Search over number of layers for a target minimum direct gap in GeC (P6_3/mmc)

At which number of layers does the minimum direct gap of GeC (P6_3/mmc) come to 0.79 eV, within 0.07 eV? We answer this with calculations using rev-vdW-DF2 in VASP 6.6.1. We restrict the calculations to the settings 1, 2, 3 and 5 layers, since the setup admits no others.

At 1 layer, the first calculation yields 2.04 eV. The first run uses the outermost setting and returns a value that is too high, so every remaining candidate lies on one side of it. The next run uses 3 layers and gives 0.76 eV. The value falls within the tolerance. We stop the search.